**Searching crystals of four elements for a target longitudinal speed of sound**

This page records a search among 13 crystals of four elements for a longitudinal speed of sound of 4.98 km/s (tolerance 0.10 km/s). Calculations were done one by one with MACE-MPA-0 in MACE 0.3.16.

For each candidate, the volume per atom from earlier calculations is as follows.

| candidate | volume per atom (Å³) |
|---|---|
| Ge2PNO (Cc) | 17.06 |
| HfAl2SnO6 (R3) | 11.10 |
| Nb3SnPb2O9 (P4/mmm) | 13.94 |
| Ta4Nb2C2N (P1) | 13.90 |
| Sr2TiSnO6 (P4/mmm) | 13.01 |
| YSc2Al2N5 (R-3m) | 10.90 |
| TaNb4C2N3 (P-6m2) | 11.25 |
| NaLiCu2O4 (P-1) | 11.08 |
| Ca4SnPbO8 (P2/m) | 13.93 |
| GaInBi2O6 (P-6m2) | 14.73 |
| AlCoCuRh (F-43m) | 12.64 |
| YTaWMo3 (R3m) | 18.37 |
| TiTa2Si4Ge2 (C2) | 14.85 |

The choice follows a trend seen earlier among crystals of four elements, where a larger volume per atom mostly goes with a lower longitudinal speed of sound.

1. I started with Sr2TiSnO6, which gives 7.09 km/s.
2. That is too high, so next is a crystal with a larger volume per atom: Ge2PNO, with 17.06 Å³. It gives 4.79 km/s.
3. Below the target, so I went to a smaller volume per atom. GaInBi2O6 (14.73 Å³) gives 4.96 km/s.

This crystal is the match, and the search is finished after three runs.